This search looks for the pressure at which the phonon-limited resistivity at 300 K of TiAl3 (I4/mmm) comes to 8.6 μΩ cm, within 0.1 μΩ cm, using PBEsol in the unnamed code. For this question, the workflow performs runs at 0, 3, 6 and 9 GPa and at no intermediate setting.

A first run at 0 GPa returns 9.9 μΩ cm.

The first run uses a setting at the end of the available range and gives a value that is too high. Only settings on one side remain, so the next run uses 6 GPa, which gives 8.6 μΩ cm. The result matches the target of 8.6 μΩ cm within the tolerance, and the search stops after two runs.